### Thickness of a film with (100) faces as a control parameter for the surface energy of MgNb2S4 (Pnnm)

Calculations with PBEsol in the unnamed code are used to locate the thickness of a film with (100) faces at which MgNb2S4 (Pnnm) has a surface energy of 1.662 J/m², within 0.004 J/m². Calculations are available only at 5.7, 8.6, 11.5 and 14.3 Å.

A first calculation at 5.7 Å yields 1.286 J/m². A value that is too low at the extreme setting of the range leaves only one direction open. The search continued with 11.5 Å and obtained 1.661 J/m². This meets the target 1.662 J/m² within the tolerance, and no further run is needed.